Which share of In replaced by Al gives InP (zinc blende) the wanted Debye temperature

Using PBE+D4 in VASP, I searched for the share of In replaced by Al at which InP (zinc blende) has a Debye temperature of 322.2 K, to within 10.0 K. The available runs cover 0, 25, 50, 75 and 100 % and nothing in between.

My first calculation is at 100 %. It gives 543.3 K.

My first run used a setting at one end of the available range, and the value came out too high. That left only the settings on one side. I ran 50 % next, and it gave 376.2 K.

From a straight line through the last two runs I expect the target near 34 %, so I go to 25 %, the closest available. The result is 326.1 K.

That is within the tolerance, so I ended the search here after three runs.